Task: set the biaxial strain in the (0001) plane so that the density of Sc2AlGaO6 (R3) is 4.485 g/cm³, within 0.020 g/cm³. Method: MACE-MPA-0. Program: MACE. The choice of setting is limited to -3, -1.5, 0, +1.5 and +3 %.

Run 1 is at 0 %. It gives 4.412 g/cm³. The value so far is too low. Since stretching a crystal usually lowers its density, the next setting is -3 %. It gives 4.584 g/cm³.

From the last two runs, a straight line puts the target at about -1.3 %. At -1.5 %, the closest setting, the run gives 4.497 g/cm³. This is within the tolerance. The search ends.